The aim is to locate the biaxial strain in its plane for which the film height of GaSbSe3 (single layer) comes to 8.277 Å within 0.007 Å, using PBE in SIESTA. Keep in mind that the available settings are limited to 0, +1, +2 and +3 %.

The first run, at 0 %, gives 8.371 Å. The first run used the setting at the very end of the range, and its result was too high, so the search continued with the settings on the only side left, beginning with +2 %. It gave 8.272 Å. With 8.272 Å at +2 %, the target of 8.277 Å is reached within tolerance, which took two runs.